**Matching a target electron affinity within films with (11-20) faces that contain bromine**

The aim was to identify which of 10 films with (11-20) faces that contain bromine had an electron affinity of 3.8 eV within 0.1 eV. Candidates were calculated one after the other with PBEsol in VASP 6.6.1.

Earlier calculations had provided the band gap for every candidate, as summarised in the following table.

| candidate | crystal structure | film | band gap (eV) |
|---|---|---|---|
| CsK3Tl2Br6(11-20) | – | 7 Å, Tl at the surface | 3.4 |
| Li2BrF(11-20) | – | 8 Å, F at the surface | 4.9 |
| CuAgBrCl(11-20) | P3m1 | 6.0 Å | 1.5 |
| Tl3IBr2(11-20) | P-6m2 | 9.1 Å | 2.3 |
| AgBr(11-20) | wurtzite | 4.4 Å | 2.1 |
| LiAg2BrCl2(11-20) | P3m1 | 5.8 Å | 2.1 |
| LiCrPBr(11-20) | P3m1 | 5.3 Å | 0.3 |
| K5Br2Cl3(11-20) | R-3m | 9.0 Å | 4.1 |
| CsBrF6(11-20) | R-3 | 8.0 Å | 3.9 |
| RbTiPBr2(11-20) | P-6m2 | 6.3 Å | 1.4 |

Among films with (11-20) faces that contain bromine, a larger band gap had mostly gone with a smaller electron affinity in earlier results, and this was used to select the next candidate. The first candidate was CsK3Tl2Br6(11-20), with a calculated electron affinity of 2.3 eV. As the result was too low, CuAgBrCl(11-20) followed, with a smaller band gap of 1.5 eV. It gave 4.1 eV. Since the value exceeded the target, the next candidate was chosen with a larger band gap. The calculation for AgBr(11-20) (2.1 eV) yielded 3.8 eV. This crystal was therefore identified as the one sought, and the search ended after three runs.